## Searching among lead-doped crystals for a wanted change in volume per atom

In this part I wanted to find out which of 14 lead-doped crystals has a change in volume per atom of 2.649 %, within 0.200 %. I calculated the change in volume per atom for one candidate at a time with r2SCAN+SOC in the unnamed plane-wave code.

I started from earlier calculations of the distance to the site's neighbours, which I collected for all candidates in this table:

\begin{tabular}{lrrr}
\hline
candidate & crystal structure & defect & mean distance to neighbours (Å) \\
\hline
Al3Ni2 & P-3m1 & Pb-doped, cell of 30 atoms & 2.783 \\
Ga3In2Sb5 & R3m & Pb-doped, cell of 30 atoms & 2.912 \\
ZnSnAs2 & I-42d & Pb-doped, cell of 32 atoms & 2.697 \\
CdP2 & Pna2\_1 & Pb-doped, cell of 24 atoms & 2.590 \\
NaLiTaNbO6 & R3 & Pb-doped, cell of 40 atoms & 2.557 \\
ZrN & rock salt & Pb-doped, cell of 32 atoms & 2.440 \\
Ta2GaC & P6\_3/mmc & Pb-doped, cell of 32 atoms & 3.009 \\
Ti3In & P6\_3/mmc & Pb-doped, cell of 24 atoms & 2.963 \\
AlCo & CsCl type & Pb-doped, cell of 32 atoms & 2.535 \\
In2Pt & antifluorite & Pb-doped, cell of 24 atoms & 2.809 \\
InNi3Sn2 & P6/mmm & Pb-doped, cell of 36 atoms & 2.662 \\
Ga4InCu3O8 & Pmm2 & Pb-doped, cell of 32 atoms & 2.199 \\
AlAgO2 & R-3m & Pb-doped, cell of 28 atoms & 2.202 \\
CdAg2GeTe2Se2 & C2 & Pb-doped, cell of 32 atoms & 3.012 \\
\hline
\end{tabular}

I chose the next candidate based on earlier results for lead-doped crystals, where a larger distance to the site's neighbours usually comes with a smaller change in volume per atom.

I started with Pb-doped Ti3In, which gave 0.296 %.

The value was too low. I therefore picked Pb-doped InNi3Sn2, with a smaller distance to the site's neighbours of 2.662 Å, and got 0.485 %.

This was too low, so I chose a crystal with a smaller distance to the site's neighbours next: Pb-doped ZrN, whose distance to the site's neighbours is 2.440 Å. It gave 2.679 %.

That meets the target of 2.649 % within the tolerance, so this is the crystal I wanted, found after three runs.